**Finding the pressure at which HfPbSO2 (P4/mmm) reaches a wanted lattice parameter a**

This search targets a lattice parameter a of 4.052 Å (within 0.004 Å) for HfPbSO2 (P4/mmm), varying the pressure. All runs use PET-OMAD-S in UPET. Runs can be performed at 0, 2.5, 5, 7.5 and 10 GPa, but not at any intermediate setting.

A first run at 10 GPa gives 4.014 Å. So far the value is too low. We know that pressure usually shortens the lattice parameters, so the search continues with 5 GPa and obtains 4.049 Å. This matches the target of 4.052 Å within the tolerance, so the search ends.